The task is to find, among 13 crystals of three elements, one with a mean nearest-neighbour distance of 1.750 Å (within 0.020 Å). Candidates are calculated one by one using PBE+D3(BJ) in GPAW.

The candidates and their known mean atomic mass are as follows.

| candidate | mean atomic mass (u) |
|---|---|
| Ag2SO4 (Fddd) | 44.5 |
| CdAsTe3 (C2/m) | 114.0 |
| VSnTe4 (P3m1) | 113.3 |
| GaIn5Se6 (Cm) | 93.1 |
| SnTeSe (P-3m1) | 108.4 |
| Mo2TeS3 (Cm) | 69.3 |
| W4Se5S3 (Cm) | 102.2 |
| ScTaCl8 (P2) | 51.0 |
| Ga6Se5S (Cm) | 70.4 |
| LiMo3Te6 (P-3m1) | 106.0 |
| HgSCl (P2_1/m) | 89.4 |
| NbPtSe4 (C2/m) | 100.6 |
| TiMoS4 (Cm) | 45.3 |

In earlier results for crystals of three elements, the mean nearest-neighbour distance was mostly larger where the mean atomic mass was higher. This helps decide which candidate to try.

1. The first candidate is Ga6Se5S. Its mean nearest-neighbour distance comes out at 2.443 Å.
2. The result is too high. We move to Ag2SO4, whose mean atomic mass is lower at 44.5 u, and get 1.744 Å.

That matches 1.750 Å within the tolerance, so this is our crystal.